**The band gap of Mg2Hg2SeS3 (R3m) as a function of thickness of a film with (11-20) faces**

To pin down the thickness of a film with (11-20) faces at which Mg2Hg2SeS3 (R3m) had a band gap of 2.814 eV, within 0.060 eV, a series of r2SCAN runs was made in VASP. Only a fixed set of settings was available for the simulations: 4.2, 6.3, 8.4 and 10.5 Å.

Starting at 8.4 Å, the calculation returned 2.013 eV. That was too low, and a single run could not show which way to go, so a second run followed at 10.5 Å. It gave 1.737 eV. Moving away from the target prompted a turn to 6.3 Å, giving 2.076 eV. The change was in the right direction but too small, so 4.2 Å was tried next and gave 2.852 eV. This result fell within the tolerance, so no further runs were needed. In all, the search took four runs.

The following table gathers the runs described so far, from first to last.

| thickness (Å) | band gap (eV) |
|---|---|
| 8.4 | 2.013 |
| 10.5 | 1.737 |
| 6.3 | 2.076 |
| 4.2 | 2.852 |